Selecting among crystals of space group Imm2 by mean nearest-neighbour distance

The search looks among 9 crystals of space group Imm2 for one with a mean nearest-neighbour distance of 2.54 Å, within 0.01 Å. Candidates are calculated one by one with PBEsol in VASP 6.6.1. For each candidate, the mean atomic mass is known in advance:

```
candidate   mean atomic mass (u)
NaLi5S3                    17.10
MgZn2InPt2                110.01
TaNb5As2P4                 76.60
Cu2GeTe3                   97.09
Zn5TeSeS3                  62.97
TiSiGeSnO8                 32.94
Zn2PbTe2Se                112.02
GeSb2Te3Se                111.13
GeSnPb4C4                 106.82
```

The choice among crystals of space group Imm2 is guided by earlier results. Within crystals of space group Imm2, a higher mean atomic mass mostly comes with a larger mean nearest-neighbour distance.

The first candidate is MgZn2InPt2, with a mean nearest-neighbour distance of 2.67 Å. This is too high, so a crystal with a lower mean atomic mass is next: Cu2GeTe3, at 97.09 u. It gives 2.55 Å. This crystal satisfies the target, and no further candidates are needed.